For BaSrTi2O6 (P4/mmm), the biaxial strain in the (100) plane giving a mean nearest-neighbour distance of 2.130 Å within 0.002 Å is searched for, using PBEsol as implemented in VASP. The settings considered here are restricted to -1.2, 0, +1.2 and +2.4 %.

Starting at 0 %, the calculation gives 2.119 Å. It is known that stretching a crystal usually moves its atoms apart. With the current value too low, the calculation was therefore repeated at +2.4 %, which yielded 2.136 Å.

A linear estimate from the last two runs places the target near +1.6 %. The closest setting available is +1.2 %, and it yields 2.131 Å. The result is therefore sufficiently close to the target of 2.130 Å, and no further runs were needed.